We seek, among 12 crystals with the cubic Laves structure, one with a density of 5.93 g/cm³ (tolerance 0.20 g/cm³). Candidates are calculated one by one with PBE in Quantum ESPRESSO. The table gives the known mean atomic mass of each candidate.

```
candidate  mean atomic mass (u)
SrPd2                    100.15
CaPd2                     84.31
HfCo2                     98.79
SrRh2                     97.81
TaV2                      94.28
Hf2Cu                    140.18
Li2Bi                     74.29
Au2Si                    140.67
NaAu2                    138.98
BaPd2                    116.72
YIr2                     157.78
HfNi2                     98.63
```

Earlier results suggest that, for crystals with the cubic Laves structure, a higher mean atomic mass usually comes with a higher density, so we choose accordingly. Starting with SrPd2, the calculated density is 7.99 g/cm³. The result is too high, so a crystal with a lower mean atomic mass comes next: Li2Bi, with a mean atomic mass of 74.29 u. It gives 5.79 g/cm³. This crystal therefore meets the requirement, which ends the search.